We searched among 14 crystals of three elements for one with a band gap of 8.4 eV, within 0.3 eV, calculating the band gap of one candidate at a time with G0W0@PBE in VASP. We took the crystal structures as previously relaxed with PBE. The mean atomic mass of each candidate was already known and was listed in the table below.

```
candidate	structure	mean atomic mass (u)
GaTlTe2	I4/mcm	132.3
Cd2TeSe	P-4m2	107.8
NaNO2	Imm2	17.2
Ca3ZnF8	Cmmm	28.1
ZrHf3O8	P4/mmm	62.9
SiSnC2	P-4m2	42.7
Zn3CdO4	P3m1	46.6
AlInO3	R3m	38.0
MgZn3O4	Pmm2	35.6
InB2N3	Cm	29.7
Mg2SeS	P3m1	39.9
Li4Br3Cl	Pm-3m	37.9
ZrHfO4	Pc	55.6
KBiTe2	R-3m	125.8
```

Earlier data on crystals of three elements showed a higher mean atomic mass mostly paired with a smaller band gap. The next candidate was chosen with this in mind. For the first candidate, Cd2TeSe, the calculation gave 0.9 eV. Since the value was below the target, the search moved to a lower mean atomic mass with Ca3ZnF8, at 28.1 u, which gave 8.4 eV. With the value inside the tolerance around the target of 8.4 eV, this crystal was the answer, found after two runs.